Question: which of the 12 crystals of three elements has a longitudinal speed of sound of 8.7 km/s, within 0.2 km/s? The longitudinal speed of sound is calculated with PET-OMAD-S in UPET, one candidate at a time. Known in advance, the mean atomic mass of every candidate:

| candidate | structure | mean atomic mass (u) |
|---|---|---|
| V3B2C | Amm2 | 31.08 |
| Ta2VC3 | P-3m1 | 74.81 |
| Sc4CuAg3 | Im-3m | 70.87 |
| GaAlP2 | P3m1 | 39.66 |
| Ga2InSb3 | P3m1 | 103.26 |
| Mg4AlSb | R-3m | 40.99 |
| MgAlAu2 | P6_3/mmc | 111.31 |
| ZnSnAs2 | I-42d | 83.48 |
| Ga6AsP5 | Cm | 54.01 |
| TaNbMo2 | Cmmm | 116.44 |
| ZrNbB4 | P6/mmm | 37.90 |
| Zn2PbN2 | P-3m1 | 73.19 |

Earlier results for crystals of three elements show that those with a higher mean atomic mass mostly have a lower longitudinal speed of sound. This guides the choice among the candidates. For Sc4CuAg3, the first candidate, the longitudinal speed of sound is 4.6 km/s. The result falls short of the target. Next: V3B2C, whose mean atomic mass is lower (31.08 u). Result: 8.8 km/s. 8.8 km/s for V3B2C is within the tolerance. Search finished after two runs.